In this example we have 13 crystals of space group Cmce and want to find one whose density is 2.21 g/cm³, within 0.40 g/cm³. The density is calculated for one candidate at a time, using PBEsol in VASP. We already know the mean atomic mass for all candidates, and it is listed below.

```
candidate  mean atomic mass (u)
Ga                         69.7
Li                          6.9
Sb                        121.8
LaSb2                     127.5
Rh                        102.9
Rb                         85.5
Br                         79.9
Al                         27.0
Mg                         24.3
Ru                        101.1
Na                         23.0
Ti                         47.9
Cs                        132.9
```

Earlier work on crystals of space group Cmce shows a trend that helps here, since a higher mean atomic mass tends to come with a higher density. Following this trend, we can pick the next candidate more sensibly. We begin with Rh, whose density comes out as 11.50 g/cm³. To bring the value down toward the target, we pick a crystal with a lower mean atomic mass, namely Li with 6.9 u. It yields 0.58 g/cm³. Estimate by straight line: mean atomic mass ≈ 21.2 u. Next Na (23.0 u): 1.06 g/cm³. A linear estimate from the last two results gives a mean atomic mass of about 61.6 u. The closest remaining candidate is Ga, at 69.7 u. The result is 6.09 g/cm³. From a linear estimate based on the last two results, the target lies at a mean atomic mass of about 33.7 u. Among those left, Al is nearest (27.0 u) and gives 2.24 g/cm³. Since this result falls within the tolerance, we have found the crystal that matches 2.21 g/cm³, after five runs.